Here 13 antimony-doped crystals are searched for a change in volume per atom of 3.82 %, within 0.20 %, with one candidate at a time calculated by PBEsol in VASP. Values of the distance to the site's neighbours for all candidates are available from earlier calculations and appear below.

```
candidate     crystal structure                      defect  mean distance to neighbours (Å)
Si5Sn                     I-4m2  Sb-doped, cell of 30 atoms                            2.580
Si7SnC8                      Cm  Sb-doped, cell of 32 atoms                            2.094
ZrCoBi             half-Heusler  Sb-doped, cell of 24 atoms                            2.611
SrSi2                 CdI2 type  Sb-doped, cell of 27 atoms                            2.653
Na3Ca2LiI2N2               Fmmm  Sb-doped, cell of 30 atoms                            2.156
MgSiN2                     P3m1  Sb-doped, cell of 36 atoms                            1.926
Si7Ge3Sn2                  P3m1  Sb-doped, cell of 36 atoms                            2.573
HfGe5N8                     I-4  Sb-doped, cell of 28 atoms                            2.130
La3CuGeSe7                 P6_3  Sb-doped, cell of 24 atoms                            2.503
Na3Bi                     Fm-3m  Sb-doped, cell of 32 atoms                            3.250
SnC                        R-3m  Sb-doped, cell of 28 atoms                            2.228
Cd3Hg2Te3Se2                R3m  Sb-doped, cell of 30 atoms                            2.733
Pt2Si                    I4/mmm  Sb-doped, cell of 24 atoms                            2.627
```

Earlier results for antimony-doped crystals show that those with a larger distance to the site's neighbours mostly have a smaller change in volume per atom, which guides the choice among these candidates. For Sb-doped Si7SnC8, the first candidate, the result is 2.86 %. The value falls short, so the choice falls on a smaller distance to the site's neighbours: Sb-doped MgSiN2 (1.926 Å) yields 3.76 %. Since this is within the tolerance of the target value, this crystal is the one that was looked for, found after two runs.